# Finding the right pressure for the density of TaCo2Ir (P4/mmm)

The aim was a density of 16.85 g/cm³ for TaCo2Ir (P4/mmm), within 0.04 g/cm³, by adjusting the pressure. All runs were PBEsol calculations in CP2K. Bear in mind that the only settings available for runs are 0, 5, 10 and 15 GPa.

To begin with I did a run at 0 GPa and got 16.08 g/cm³.

So far the value had come out too low. As pressure raises the density, the sensible next step was 10 GPa, and that run gave 16.59 g/cm³.

Drawing a straight line through the last two results gives about 15.1 GPa for the target. The closest setting I could use was 15 GPa, and there the result was 16.83 g/cm³.

That falls within the tolerance, so no further runs were needed.